Using PBEsol in CP2K, I search for the biaxial strain in the (001) plane that gives HfSnO4 (Cmmm) a minimum direct gap of 1.93 eV, with a tolerance of 0.01 eV. In this workflow I am limited to the settings 0, +1, +2 and +3 %.

Starting at 0 %, I get 2.10 eV. Because the first run, at the end of the range, gave a value that was too high, I could only move in one direction. I chose +2 % and obtained 1.93 eV. That is within the tolerance, so the search stops here.